Let's find a crystal among 8 sheets that contain sulfur whose electron affinity is 4.64 eV, within 0.03 eV. We run CP2K with PBE+D4 on one candidate at a time. We start from what earlier calculations tell us about the mean nearest-neighbour distance of each candidate:

```
candidate              form  mean nearest-neighbour distance (Å)
In2S3          single layer                               2.5030
Bi4Te2Se3S         2 layers                               2.9378
GaInSeS        single layer                               2.5158
GaS                2 layers                               2.3419
InS            single layer                               2.5415
Bi2S3          single layer                               2.6760
Bi2As2Te2SeS3  single layer                               2.6951
Al2SeS         single layer                               2.3840
```

To choose the next candidate, we lean on earlier results for sheets that contain sulfur, which show that those with a larger mean nearest-neighbour distance mostly have a larger electron affinity.

First up is InS, with an electron affinity of 4.72 eV. The result exceeds the target, so a smaller mean nearest-neighbour distance is needed. In2S3 has 2.5030 Å and gives 4.34 eV. Linearly, the last two results point to a mean nearest-neighbour distance near 2.5334 Å. The closest candidate still open is GaInSeS at 2.5158 Å, which gives 4.63 eV. This is the crystal we were looking for, so the search ends here.